The question is which pressure brings the lattice parameter b of TaPtIrW (Pmm2) to 4.527 Å, within 0.003 Å. Calculations with PBE in ABINIT 10.8.3 answer it. Runs are possible only at 0, 4, 8 and 12 GPa.

At 0 GPa, the first result is 4.566 Å. The value so far is too high. It is known that pressure usually shortens the lattice parameters. This points to 8 GPa. The run there gave 4.528 Å. This matches the target within the tolerance. The search ends here.